## Finding the share of Se replaced by S at which Pt2TeSe3 (single layer) reaches a target lattice parameter b

At which share of Se replaced by S does the lattice parameter b of Pt2TeSe3 (single layer) reach 6.403 Å, within 0.010 Å? This section answers the question with PBE+D3(BJ) calculations in GPAW. Calculations are available only at 0, 16.7, 50, 83.3 and 100 %.

The initial run is made at 100 % and gives 6.369 Å. A value that is too low at the extreme setting of the range leaves only one direction open. The search continued with 83.3 % and obtained 6.409 Å. The result is close enough to 6.403 Å to lie within the tolerance, so the search stops here. An interpolation between the calculated points puts exactly 6.403 Å at about 85.8 %.